# Screening films with (10-10) faces for a given surface energy

Which of 10 films with (10-10) faces has a surface energy of 2.176 J/m², within 0.090 J/m²? We answer this by calculating the surface energy of one candidate after another with PBE in Quantum ESPRESSO.

The following table lists the mean nearest-neighbour distance of the candidates, taken from earlier calculations.

| candidate | crystal structure | film | mean nearest-neighbour distance (Å) |
|---|---|---|---|
| ZrTiN2(10-10) | R-3m | 4.5 Å | 2.0040 |
| Ti2NbCN2(10-10) | P-3m1 | 7.9 Å | 2.0272 |
| Cd6Te5Se(10-10) | P31m | 13.9 Å | 2.7736 |
| GaIn5P6(10-10) | P31m | 6.2 Å | 2.4963 |
| Zr2CO(10-10) | R-3m | 5.7 Å | 2.1259 |
| NiRu(10-10) | R-3m | 3.8 Å | 2.4736 |
| Zr2BC(10-10) | R-3m | 3.9 Å | 2.2804 |
| Al2Cu(10-10) | CdI2 type | 5.0 Å | 2.4516 |
| HfMoP(10-10) | P-62m | 6.0 Å | 2.5590 |
| Pb3Te2S(10-10) | P-3m1 | 11.7 Å | 2.9999 |

For films with (10-10) faces, earlier results indicate that the surface energy is mostly lower where the mean nearest-neighbour distance is larger. This trend guides the search.

As the first candidate, NiRu(10-10) has a surface energy of 2.577 J/m². This is above the target, so a crystal with a larger mean nearest-neighbour distance is next: HfMoP(10-10), with 2.5590 Å. It gives 2.203 J/m². This crystal meets the target, and no further candidates are examined.